## Effect of pressure on the mean nearest-neighbour distance of AlBAs2 (P-4m2)

The aim is the pressure giving AlBAs2 (P-4m2) a mean nearest-neighbour distance of 2.1746 Å, within 0.0020 Å, found by PBEsol calculations in Quantum ESPRESSO. The runs are restricted to 0, 2, 4 and 6 GPa.

Initially, at 0 GPa, the value is 2.2159 Å.

The result is too high, and because pressure usually brings the atoms closer together, the correction points toward 4 GPa. The run there gives 2.1868 Å.

A straight line through the last two runs reaches the target at about 5.7 GPa, and the nearest available setting, 6 GPa, gives 2.1739 Å.

This is within the tolerance of the target, and the search ends.